**Search over thickness of a film with (100) faces for a target minimum direct gap of MgSiO3 (C2/m)**

This section finds the thickness of a film with (100) faces giving MgSiO3 (C2/m) a minimum direct gap of 3.357 eV, within 0.007 eV, using PBEsol calculations in Quantum ESPRESSO. The permitted settings are 5.2, 10.3, 15.5 and 20.7 Å. No other values can be requested.

The search starts at 5.2 Å, which gives 3.003 eV. The search started at an end of the setting range. That run gave a value below the target, so the remaining candidates all lie on one side of it. 15.5 Å is next and gives 3.337 eV. Right direction, insufficient step. Next run at 20.7 Å: 3.354 eV. The result matches 3.357 eV within the tolerance. The search ends after three runs.